### Crystals of the CdI2 type: screening by band gap

This entry looks for a band gap of 0.81 eV, to within 0.05 eV, among 9 crystals of the CdI2 type, calculating one candidate at a time with rev-vdW-DF2 in VASP. Previous calculations give these formation energies for the candidates.

| candidate | formation energy (eV/atom) |
|---|---|
| MoSe2 | -0.454 |
| TaSe2 | -0.792 |
| SnCl2 | -1.123 |
| NiCl2 | -0.761 |
| NiO2 | -0.860 |
| RhTe2 | -0.380 |
| PdO2 | -0.523 |
| CoTe2 | -0.223 |
| PtO2 | -0.604 |

Among crystals of the CdI2 type, a higher formation energy has mostly gone with a smaller band gap in earlier results, so the choice is made with that in mind.

1. A first calculation on RhTe2 returns 0.00 eV.
2. Below target, so the next pick is NiCl2, whose formation energy, -0.761 eV/atom, is lower. Result: 0.81 eV.

This is the crystal we were looking for, so the search stops here.